Question for this entry: which of the 9 films with (100) faces that contain fluorine reaches an ionisation energy of 7.0 eV (within 0.2 eV)? Each candidate gets its own PBE calculation in GPAW. Listing the mean nearest-neighbour distance of each candidate, taken from calculations done before:

\begin{tabular}{lrrr}
\hline
candidate & crystal structure & film & mean nearest-neighbour distance (Å) \\
\hline
PdPtF8(100) & C2 & 6.7 Å & 1.91 \\
BaClF(100) & P4/nmm & 11.1 Å & 2.80 \\
Cd2SnF6(100) & I4/mmm & 5.9 Å & 2.32 \\
BaSrF4(100) & Pmn2\_1 & 8.0 Å & 2.46 \\
BaZnPF(100) & P4/nmm & 4.2 Å & 2.48 \\
RbAlF4(100) & P4/mbm & 7.8 Å & 1.98 \\
CaCdF4(100) & Pmmn & 7.8 Å & 2.30 \\
BaCdSbF(100) & P4/nmm & 9.3 Å & 2.73 \\
KAlF4(100) & I-4m2 & 7.3 Å & 1.88 \\
\hline
\end{tabular}

For films with (100) faces that contain fluorine, earlier results suggest that when the mean nearest-neighbour distance is larger, the ionisation energy is mostly lower. That guides my next pick.

Starting with KAlF4(100), I get an ionisation energy of 9.1 eV. That is too high, so next is a crystal with a larger mean nearest-neighbour distance: CaCdF4(100), at 2.30 Å. It gives 7.0 eV. That matches 7.0 eV within tolerance, so I have my crystal.